Screening crystals that contain scandium by volume per atom

Calculations with PBE in VASP 6.6.1 are run on one candidate at a time to find which of 14 crystals that contain scandium has a volume per atom of 25.0 Å³, within 1.0 Å³.

The known mean atomic masses of the candidates are given in the table that follows.

| candidate | mean atomic mass (u) |
|---|---|
| Sc6H (Cmmm) | 38.7 |
| ScGaS (P4/mmm) | 48.9 |
| PrScO (Fmm2) | 67.3 |
| Sc5Al (P-62m) | 42.0 |
| Sc2Os (P4/nmm) | 93.4 |
| Cs3Sc2 (P4/mmm) | 97.7 |
| NaSc3 (P4/mmm) | 39.5 |
| ScAgSbCl (P4/mmm) | 77.5 |
| Na2Sc (cubic Laves) | 30.3 |
| NaScTe2 (P4/mmm) | 80.8 |
| ScAl3N4 (P4/mmm) | 22.7 |
| ScGa2N3 (P6/mmm) | 37.7 |
| Sc2F3 (P-3m1) | 29.4 |
| ErSc2Sb3 (P3m1) | 103.7 |

The choice of candidates followed a trend seen in earlier results for crystals that contain scandium, where a higher mean atomic mass mostly comes with a larger volume per atom. Calculating Cs3Sc2 first yields a volume per atom of 59.0 Å³. Being above the target, this calls for a lower mean atomic mass. The next candidate is therefore ScAl3N4, whose mean atomic mass of 22.7 u leads to 10.3 Å³. A straight line through the last two results puts the target at a mean atomic mass of about 45.3 u. Of the candidates left, Sc5Al comes closest, with 42.0 u, and gives 22.8 Å³. The last two results, joined by a straight line, point to a mean atomic mass of about 45.4 u. Since ScGaS comes nearest among those left, with 48.9 u, it is calculated next and gives 23.8 Å³. Being below the target, this calls for a higher mean atomic mass. The next candidate is therefore PrScO, whose mean atomic mass of 67.3 u leads to 20.9 Å³. With PrScO, the result moved the wrong way despite the rule of thumb, so other factors besides the mean atomic mass play a part. The search is continued. Being below the target, this calls for a higher mean atomic mass. The next candidate is therefore ScAgSbCl, whose mean atomic mass of 77.5 u leads to 25.3 Å³. That result matches the target of 25.0 Å³, so this crystal is the one that was sought.